Our target is an in-plane stress of -2.99 GPa for KAlRu2O6 (Imm2), with a tolerance of 0.30 GPa. The setting we vary is the biaxial strain in the (001) plane, and each run uses PBEsol in VASP 6.6.1. Calculations are available only at the following settings: -1, -0.5, +0.5 and +1 %.

We start at +1 % and obtain 2.85 GPa.

So far the result is too high, and more stretching needs more tensile stress. The search therefore moves to -0.5 %, on the side that corrects this, and obtains -1.43 GPa.

Fitting a straight line to the last two runs places the target at about -1.05 %. We take -1 %, the nearest available setting, which yields -2.89 GPa.

With that, the target is reached within the tolerance and the workflow stops.